# Lattice parameter a of Si3Ge4Sn (Cm) as a function of share of Ge replaced by C

At which share of Ge replaced by C does Si3Ge4Sn (Cm) reach a lattice parameter a of 15.091 Å, within 0.030 Å? Runs with PBE in CP2K answer this. Only 0, 6.25, 12.5 and 25 % are open for calculation.

Run 1: 6.25 %, result 14.915 Å.

The value is below target. To find the direction, a second run at 12.5 % gives 14.750 Å.

Wrong direction. Switching to 0 % gives 15.106 Å.

Close enough to the target of 15.091 Å. Search finished.